Question: at which pressure does the mean nearest-neighbour distance of Li2TaNbO6 (R-3) reach 1.988 Å, within 0.003 Å? Calculations with PBE in VASP 6.6.1 are used to find out. Runs can be done only at 0, 2, 4 and 8 GPa.

Starting at 0 GPa, the calculation gives 1.998 Å. So far the value is too high. Known from physics: pressure usually brings the atoms closer together. Next run uses 2 GPa and gives 1.989 Å. Target reached, and the search ends after two runs.